This section looks for an effective hole mass of 1.0 mₑ, to within 0.1 mₑ, among 8 crystals of space group Imm2. The effective hole mass of each candidate is computed separately with PBEsol in VASP 6.6.1.

The table below lists the band gap of each candidate from earlier calculations.

```
candidate      band gap (eV)
MgZrAl2O6              3.578
Mg4Cd4Te3SeS4          0.934
Si3Sn3N8               1.475
YSc2AlInN5             0.695
Zn2HgSe2S              0.370
Al2InP2N               0.837
Al5B2P7                0.762
ZnSiO3                 2.506
```

Earlier results for crystals of space group Imm2 show that those with a larger band gap mostly have a larger effective hole mass. This trend guides the choice of candidates.

1. Starting with Zn2HgSe2S, the result is 0.1 mₑ.
2. This lies below the target. With its larger band gap of 2.506 eV, ZnSiO3 is calculated next and gives 1.0 mₑ.

With a result inside the tolerance, this is the crystal sought, found after two runs.